Screening crystals of two elements for a target band gap

One candidate at a time, the band gap of 8 crystals of two elements is calculated with PBEsol+D3(BJ) in GPAW until one lies within 0.20 eV of 5.52 eV. Before these calculations, all structures were relaxed with rev-vdW-DF2. For every candidate, the known mean atomic mass is given in the following table.

```
candidate  structure  mean atomic mass (u)
CdBr2           R-3m                 90.74
HF            Cmc2_1                 10.00
Sb2Se3          Pnma                 96.09
Te2S            Fmm2                 95.75
HCl           Cmc2_1                 18.23
HBr           Cmc2_1                 40.46
HI            Cmc2_1                 63.95
SO2             Aea2                 21.35
```

In earlier results for crystals of two elements, the band gap is mostly smaller where the mean atomic mass is higher. This is used to choose the next candidate. A first calculation, for Sb2Se3, yields a band gap of 0.76 eV. This is too low, so a crystal with a lower mean atomic mass is next: SO2, with 21.35 u. It gives 2.47 eV. The value lies below the target, so the search turns to a lower mean atomic mass and takes HF, at 10.00 u. This gives 7.83 eV. From a linear estimate through the last two results, the target lies near a mean atomic mass of 14.89 u. The closest remaining candidate is HCl, at 18.23 u, which gives 5.63 eV. Its value matches the target of 5.52 eV within the tolerance, so the search ends here.